Finding the strain along [110] under uniaxial stress that gives SnO2 (I4_1/amd) a chosen minimum direct gap

This page records a search for the strain along [110] under uniaxial stress at which the minimum direct gap of SnO2 (I4_1/amd) comes to 3.779 eV, with a tolerance of 0.005 eV. All runs use mBJ in VASP 6.6.1. For the structures, we used geometries relaxed with PBEsol. Any answer must be taken from the settings that can actually be run, which are -3, -2, -1 and 0 %.

A first calculation at 0 % yields 3.876 eV.

The first setting tried sits at the edge of the range, and the result was too high. Only settings on one side are left to try. -1 % comes next and yields 3.848 eV.

A straight line through the last two runs reaches the target at about -3.5 %. The nearest available setting is -3 %, which gives 3.781 eV.

That is close enough to the target of 3.779 eV, and the search stops after three runs.